Screening crystals that contain vanadium for a given maximum zone-centre phonon frequency without LO shift

The question is which of 16 crystals that contain vanadium has a maximum zone-centre phonon frequency without LO shift within 30.0 cm⁻¹ of 123.3 cm⁻¹. SevenNet-0 calculations in SevenNet 0.13.0 are done for one candidate at a time. From earlier calculations, the volume per atom of each candidate is known. The values are given in the following table.

```
candidate   structure  volume per atom (Å³)
Li2VFeS4         C2/m                 14.96
HfVFe2        Heusler                 13.79
VMnFe4         P6_3mc                 11.73
V6SnPb           Pm-3                 15.54
Na2VNiO4         C2/m                 10.60
VMnSb2          P-3m1                 20.39
ZrVN2           P-6m2                 10.47
TaNbV2O10          P4                 14.00
VPO4             Cmcm                 11.31
V5Ir             Cmmm                 13.59
VZn3       Cu3Au type                 14.08
V3AlO6             R3                 10.27
HfTi2VO8         Cmm2                 11.18
VPb3            Pm-3n                 26.81
TaNb3V2C6        C2/m                 10.65
K2TaVS6        P4/mmm                 21.76
```

Earlier results for crystals that contain vanadium show that those with a larger volume per atom mostly have a lower maximum zone-centre phonon frequency without LO shift. This was used to guide the choice.

1. Starting with V6SnPb, the calculated maximum zone-centre phonon frequency without LO shift is 215.4 cm⁻¹.
2. The value exceeds the target. Next is VMnSb2, whose volume per atom is larger, at 20.39 Å³. The result is 225.7 cm⁻¹.
3. This result for VMnSb2 does not follow the rule of thumb, as it is further from the target. Other factors besides volume per atom must matter. Because the result is too high, K2TaVS6 is calculated next, as its volume per atom of 21.76 Å³ is larger. It gives 350.6 cm⁻¹.
4. The rule of thumb fails for K2TaVS6, whose result is further from the target. So the volume per atom is not the only relevant quantity. Since the value is too high, the next candidate should have a larger volume per atom. VPb3 (26.81 Å³) is chosen and gives 144.2 cm⁻¹.

This crystal is therefore the one that was looked for.